**Target volume per atom among crystals that contain caesium**

Goal: a volume per atom of 33.518 Å³, within 1.000 Å³, among 11 crystals that contain caesium. One candidate per run, calculated with revTPSS in VASP.

The mean atomic mass is available for all candidates beforehand:

| candidate | structure | mean atomic mass (u) |
|---|---|---|
| Cs2AgAsBr6 | Fm-3m | 92.80 |
| CsLuS2 | R-3m | 93.00 |
| Cs2AlAgH6 | Fm-3m | 40.67 |
| CsMgCl3 | P6_3/mmc | 52.71 |
| Cs2TaNbO6 | Fm-3m | 63.57 |
| Cs2Ga2Br3Cl3 | Fmm2 | 75.13 |
| Cs2YAgI6 | Fm-3m | 122.40 |
| Cs2InAgBr6 | Fm-3m | 96.79 |
| Cs2Rb2Br2O | I4/mmm | 87.51 |
| Cs2AlInH6 | Fm-3m | 41.37 |
| CsF | rock salt | 75.95 |

The choice is guided by earlier results for crystals that contain caesium: a higher mean atomic mass there mostly comes with a larger volume per atom. Run 1: CsLuS2, giving 25.504 Å³. Since the value is too low, the next candidate is Cs2YAgI6, whose mean atomic mass is higher (122.40 u). Result: 43.881 Å³. A straight line through the last two results puts the target at a mean atomic mass of about 105.82 u. Of the remaining candidates, Cs2InAgBr6 comes nearest (96.79 u) and gives 33.907 Å³. This crystal is the match, found after three runs.